### Adjusting the pressure to reach a set band gap in W2Te3Se (P-3m1)

The aim was to find the pressure for which W2Te3Se (P-3m1) has a band gap of 0.46 eV, to a tolerance of 0.01 eV. Calculations were carried out with rev-vdW-DF2 in VASP 6.6.1. The structures were not relaxed in this step but had already been optimised with PBE+D3(BJ). Runs are available at 0, 1, 2 and 4 GPa and at no other settings.

We began at 0 GPa, which yielded 0.53 eV. An extreme setting was used for the first run, and its value exceeded the target. The remaining candidates therefore all lay to one side of it. Moving to 1 GPa gave 0.49 eV.

From a linear estimate through the last two runs, the target should be reached at roughly 1.7 GPa. At 2 GPa, the closest accessible setting, the value was 0.46 eV. With this value inside the tolerance, the search was concluded.